The band gap of MgZnO2 (P3m1) is to be brought to 2.126 eV, within 0.008 eV, by choosing the thickness of a film with (11-20) faces. The calculations use GPAW 26.7.0 with revPBE. All structures used here had first been relaxed with PBE. Calculations can be done at 4.9, 6.6, 8.2 and 9.9 Å and at no other setting.

The first value, obtained at 4.9 Å, is 2.284 eV.

A value that is too high at the outermost setting leaves a single direction open. The search therefore continues with 8.2 Å and obtains 2.175 eV.

Moving in the same direction, since the last step did not go far enough, the next run at 9.9 Å yields 2.130 eV.

The result lies close enough to 2.126 eV, so the search stops after three runs.